For CdSe (rock salt), the strain along [111] under uniaxial stress that gives a Fermi velocity of 4.17 ×10⁵ m/s, within 0.01 ×10⁵ m/s, is sought here with PW91 in GPAW. Calculations can be carried out only at the following settings: 0, +1.2, +2.4 and +3.6 %.

At 0 %, the first run gives 4.14 ×10⁵ m/s. Because the opening run used the extreme setting and fell short of the target, the remaining options all lie on one side of it. Next in line is +1.2 %, with a result of 4.17 ×10⁵ m/s. This meets the target of 4.17 ×10⁵ m/s within the tolerance, and no further runs are needed after two runs.